## Density of Hg5Se2S3 (R3m) as a function of biaxial strain in the (0001) plane

Calculations with Stillinger-Weber in LAMMPS 22 Jul 2025 are used to find the biaxial strain in the (0001) plane at which the density of Hg5Se2S3 (R3m) comes to 7.860 g/cm³, allowing a deviation of 0.010 g/cm³. Only the settings -1, 0, +1 and +2 % are accessible to calculation.

A first calculation at 0 % yields 7.947 g/cm³. At this stage the result is too high. It is known that stretching a crystal usually lowers its density, and the search therefore moves to +1 %, where the value is 7.861 g/cm³. The result is thus close enough to the target, and the search is complete after two runs.